## A band gap target and a screen of crystals of space group R-3m that contain nitrogen

The question is which of 13 crystals of space group R-3m that contain nitrogen has a band gap of 0.70 eV, within 0.08 eV. The band gap is calculated with WC in FLEUR MaX-R8.1, one candidate at a time. The crystal structures had been relaxed with PBEsol before these calculations. For all candidates, the mean atomic mass is known beforehand:

\begin{tabular}{lr}
\hline
candidate & mean atomic mass (u) \\
\hline
ScAlN2 & 24.99 \\
Zr2Hf2VN5 & 66.04 \\
ZnSiN2 & 30.37 \\
YScIn2N4 & 52.44 \\
Ge3Sn3N8 & 49.01 \\
ZrMoN2 & 53.80 \\
YScAl2N4 & 30.48 \\
YSc2InN4 & 43.71 \\
Zr2HfAl2N5 & 48.49 \\
InAlN2 & 42.45 \\
Y2Sc5N7 & 35.76 \\
ZrWN2 & 75.77 \\
Hf3Ge3N8 & 61.82 \\
\hline
\end{tabular}

For crystals of space group R-3m that contain nitrogen, earlier results suggest that a higher mean atomic mass usually comes with a smaller band gap, so the choice follows that trend. A first run on Hf3Ge3N8 yields 0.00 eV. Since the result is below the target, I picked Ge3Sn3N8, with a lower mean atomic mass of 49.01 u, and got 0.48 eV. A straight line through the last two results puts the target at a mean atomic mass of about 43.14 u. Of those left, YSc2InN4 comes nearest (43.71 u), and it gives 0.66 eV. This crystal matches 0.70 eV within tolerance, which ends the search.